**A search among crystals that contain nitrogen for a wanted effective hole mass**

We seek, among 10 crystals that contain nitrogen, a crystal with an effective hole mass of 1.21 mₑ. A deviation of 0.03 mₑ is accepted. Each candidate is calculated separately with LDA, using Quantum ESPRESSO.

We begin with known results. Earlier calculations provide the minimum direct gap of each candidate, as listed below.

| candidate | structure | minimum direct gap (eV) |
|---|---|---|
| B3AsPN | P3m1 | 0.391 |
| Li2GeN2 | I4/mmm | 2.150 |
| AlB3N4 | P-6m2 | 2.329 |
| ZrGe5N8 | R-3m | 0.983 |
| ScInN2 | P4/mmm | 1.010 |
| YScAl2N4 | Pmm2 | 0.814 |
| YSc2InN4 | R-3m | 1.445 |
| CuPN2 | I-42d | 2.095 |
| InB2N3 | P3m1 | 0.546 |
| ZrNCl | R-3m | 2.080 |

We draw on earlier results for crystals that contain nitrogen. In these, a larger minimum direct gap usually comes with a larger effective hole mass. The search is guided accordingly.

1. The search starts with YSc2InN4, which gives 0.40 mₑ.
2. The value is too low. A larger minimum direct gap is called for, so AlB3N4 comes next (2.329 eV). The result is 1.21 mₑ.

With this result the target is met. The search ends here.